The question addressed is which strain along [0001] under uniaxial stress brings the volume per atom of Rh (hcp) to 13.768 Å³, within 0.005 Å³. Answers are obtained from r2SCAN calculations carried out in VASP. Within this study, a crystal can be evaluated at -1, -0.5, 0, +0.5 and +1 % only.

The initial setting is 0 %. This gives 13.815 Å³.

So far the value is too high. It is known that stretching a crystal usually gives it more volume. The search therefore moves to -1 %, and the result is 13.767 Å³.

This is within the tolerance around the target, and no further runs are needed. The search required two runs in total.